Calculations with PBEsol in VASP are used to locate the share of Sb replaced by As at which the longitudinal speed of sound of GaSb (zinc blende) reaches 4.64 km/s to within 0.04 km/s. Runs are limited to 0, 25, 50, 75 and 100 %, and no intermediate settings are available.

The initial calculation at 0 % yields 4.06 km/s.

A value that is too low at the outermost setting leaves only one direction for the search. The next run therefore used 50 %, and the value obtained was 4.42 km/s.

A linear estimate from the last two results places the target near 81 %. We therefore run at 75 %, the closest available setting, and obtain 4.62 km/s.

With this, the target of 4.64 km/s is met within the tolerance, and the search stops here.